# Locating a required change in volume per atom among phosphorus-doped crystals

Calculations with LDA in CP2K 2026.2 are used to find which of 10 phosphorus-doped crystals has a change in volume per atom of -0.412 % to within 0.080 %, treating one candidate at a time.

Earlier calculations provide the distance to the site's neighbours for every candidate. These values are given in the following table.

| candidate | crystal structure | defect | mean distance to neighbours (Å) |
|---|---|---|---|
| TeS3 | Im-3m | P-doped, cell of 32 atoms | 2.4731 |
| Si2Ge5Sn | P3m1 | P-doped, cell of 32 atoms | 2.4021 |
| GeSb2Te3S | R3m | P-doped, cell of 28 atoms | 2.7828 |
| SiSn | P3m1 | P-doped, cell of 24 atoms | 2.5599 |
| Zn6TeSe3S2 | Pm | P-doped, cell of 24 atoms | 2.2813 |
| GeSb2Te3Se | Pm | P-doped, cell of 28 atoms | 2.4783 |
| Si4GeC | P3m1 | P-doped, cell of 24 atoms | 2.0180 |
| Al2InAs3 | C222 | P-doped, cell of 24 atoms | 2.4237 |
| ZrMo3Te8 | Pm | P-doped, cell of 24 atoms | 2.4507 |
| SiGe3 | P-6m2 | P-doped, cell of 32 atoms | 2.3635 |

In earlier results for phosphorus-doped crystals, the distances to the site's neighbours and changes in volume per atom mostly move in opposite directions: a larger distance to the site's neighbours goes with a smaller change in volume per atom. The search draws on this.

The first candidate is P-doped GeSb2Te3Se, with a calculated change in volume per atom of -1.934 %. Since the value falls short of the target, the next candidate should have a smaller distance to the site's neighbours. The calculation for P-doped Si4GeC, whose distance to the site's neighbours is 2.0180 Å, gives -0.442 %. This lies within the tolerance, and the crystal is accordingly the one being looked for.